BN (zinc blende) and strain along [110] under uniaxial stress: a step-by-step search for a wanted minimum direct gap

Here we search for the strain along [110] under uniaxial stress that brings the minimum direct gap of BN (zinc blende) to 8.356 eV, to within 0.040 eV. Each trial is a calculation with PBEsol in FLEUR. Only -3, -2, -1 and 0 % are available as settings for the runs, and any answer must be chosen from among them.

The first run is made at 0 % and gives a value of 8.793 eV. Since the first run sat at the edge of the available settings and its value was too high, all remaining candidates lie on one side. Of these, -2 % comes next, and it gives 8.453 eV.

A linear estimate from the last two runs points to roughly -2.6 %. The nearest setting we can use is -3 %, which gives 8.269 eV. No setting hits the target 8.356 eV within the tolerance. It lies between the results for -3 % and -2 %, two neighbouring settings, and -3 % is the nearer of them, with 8.269 eV. A straight line between those two results would meet the target at about -2.5 %.